### Searching among crystals of three elements for a prescribed longitudinal speed of sound

Which of 10 crystals of three elements has a longitudinal speed of sound of 5.565 km/s, within 0.100 km/s, is examined here with PBEsol in the unnamed plane-wave code, the longitudinal speed of sound being calculated for one candidate at a time. Earlier calculations provide the volume per atom for each candidate, as summarized below.

```
candidate     structure  volume per atom (Å³)
GdScO3             Pnma                12.296
Zr3AlN             Cmcm                17.073
AlCuPd2            Pmmm                13.479
Zr3VC4             Cmmm                11.706
CuPtMo2            Pmm2                14.206
CuInS2            P-4m2                20.764
Hg4SeS3              Cm                26.205
AgInTe2             R3m                33.115
PtRhSi     half-Heusler                14.645
NiIrSi2          Pmc2_1                12.984
```

Among crystals of three elements, a larger volume per atom has been found in earlier results to go mostly with a lower longitudinal speed of sound, and the selection was guided accordingly.

1. Calculation of Hg4SeS3 as the first candidate yields 3.152 km/s.
2. The result lies below the target. Accordingly, PtRhSi, whose volume per atom of 14.645 Å³ is smaller, is calculated next and gives 5.315 km/s.
3. Linear estimation based on the previous two results points to a volume per atom of about 13.309 Å³. Accordingly, AlCuPd2, with 13.479 Å³, is calculated next, giving 5.329 km/s.
4. To raise the result, a crystal with a smaller volume per atom is selected: GdScO3 (12.296 Å³). Its calculation yields 6.531 km/s.
5. The result lies above the target. Accordingly, NiIrSi2, whose volume per atom of 12.984 Å³ is larger, is calculated next and gives 5.611 km/s.

This crystal meets the target within the tolerance and is thus the one being looked for.